The aim is to identify which of 12 crystals of space group Amm2 has a maximum atomic spin moment of 6.68 μB within 0.20 μB. Candidates are calculated one after another with PBE+U in VASP.

Earlier calculations provide the volume per atom for each candidate. These values are collected below.

```json
[
  {"candidate": "SrV6O16", "volume per atom (Å³)": 11.67},
  {"candidate": "V4Cr2O9F3", "volume per atom (Å³)": 10.83},
  {"candidate": "Na4FeCu3F12", "volume per atom (Å³)": 13.46},
  {"candidate": "LaGd3Cl4O4", "volume per atom (Å³)": 18.41},
  {"candidate": "Eu3Ga6Co7Ni2", "volume per atom (Å³)": 15.77},
  {"candidate": "Sr3CrRuO7", "volume per atom (Å³)": 13.28},
  {"candidate": "Ba3LaCr2O8", "volume per atom (Å³)": 14.84},
  {"candidate": "Ba5Cr4MoO15", "volume per atom (Å³)": 13.06},
  {"candidate": "Rb4MnCu3F12", "volume per atom (Å³)": 14.71},
  {"candidate": "Ca3LaCr2O8", "volume per atom (Å³)": 12.61},
  {"candidate": "V7FeO12F4", "volume per atom (Å³)": 11.08},
  {"candidate": "Sr3LaCr2O8", "volume per atom (Å³)": 13.54}
]
```

Candidates are selected using a trend found in earlier results for crystals of space group Amm2: those with a larger volume per atom mostly have a larger maximum atomic spin moment. The first candidate is Ba5Cr4MoO15, for which a maximum atomic spin moment of 2.79 μB is obtained. The last result falls short of the target. A candidate with a larger volume per atom is therefore calculated: LaGd3Cl4O4 (18.41 Å³), which yields 6.84 μB. The target is thereby met within the tolerance, and this crystal is taken as the one looked for.